Calculations with PBEsol in VASP 6.6.1 are used to find the biaxial strain in the (001) plane at which SiO2 (P4_12_12) has a density of 2.10 g/cm³, to within 0.01 g/cm³. Calculations are available for 0, +1.2, +2.4 and +3.6 % only.

The search is started at 0 %, which gives 2.23 g/cm³.

It is known that stretching a crystal usually lowers its density. As the current value is too high, +1.2 % is run next and gives 2.16 g/cm³.

A straight line through the last two runs reaches the target at about +2.2 %. The nearest available setting, +2.4 %, gives 2.10 g/cm³.

The target of 2.10 g/cm³ is met within the tolerance, and the search is stopped.